The question for Hf (hcp) is at which shear strain ε_xz its shortest interatomic distance reaches 3.020 Å, within 0.002 Å. We are answering it with LDA calculations in the unnamed code. Runs are only possible at 0, +0.29, +0.57, +0.86, +1.14, +1.43, +1.71 and +2 %.

We started at +0.29 % and got 3.053 Å. That is too high, and one run doesn't tell us which way to go, so we tried +1.14 % next. It gives 3.032 Å. Following a straight line through the last two runs, the target should be near +1.63 %. At +1.71 %, the nearest setting available, we get 3.019 Å. We are now within the tolerance of the target, so no further runs are needed. In total the search took three runs.

Below is the complete list of runs, kept in the order they were made.

```
strain (%)  shortest distance (Å)
0.29                        3.053
1.14                        3.032
1.71                        3.019
```